**Which of the films that contain silicon has the ionisation energy we are after?**

Here the goal is an ionisation energy of 7.8 eV, to within 0.2 eV, and the candidates are 12 films that contain silicon. Using HSE06@PBE in GPAW, we calculate them one at a time. The atomic positions and cell shapes come from an earlier relaxation with r2SCAN. The table below collects the band gap of each candidate, taken from earlier calculations.

| candidate | crystal structure | film | band gap (eV) |
|---|---|---|---|
| Rb2SiF6(110) | Fm-3m | 6.1 Å | 8.64 |
| Si2Ge2Br(0001) | – | 13 Å, H-capped, Br at the surface | 1.07 |
| Si5Sn(010) | Imm2 | 17.8 Å, H-capped | 1.09 |
| Si2Ge(010) | Imm2 | 11.7 Å, H-capped | 1.55 |
| SiGe2Sn(110) | I-42d | 6.3 Å, H-capped | 1.96 |
| CaLi2SiO4(100) | I-42m | 5.0 Å | 5.20 |
| LaTaSiGeO8(100) | I-4m2 | 6.9 Å | 4.82 |
| SiGeO4(001) | P2/c | 7.0 Å | 4.80 |
| MgSiO3(001) | C2/c | 4.9 Å | 5.11 |
| SiGe4(100) | C2/m | 11.5 Å, H-capped | 1.57 |
| Mg2Si(111) | antifluorite | 3.7 Å | 1.31 |
| Si2N2O(110) | Cmc2_1 | 4.7 Å | 4.87 |

For films that contain silicon, earlier results show that band gap and ionisation energy tend to rise together: a larger band gap mostly means a higher ionisation energy. We use this to pick the next candidate.

1. First up is MgSiO3(001), and its ionisation energy is 7.1 eV.
2. The value lies below the target. A crystal with a larger band gap should help, so CaLi2SiO4(100) (5.20 eV) is next, giving 7.9 eV.

So this is the crystal we set out to find, and it took two runs to get there.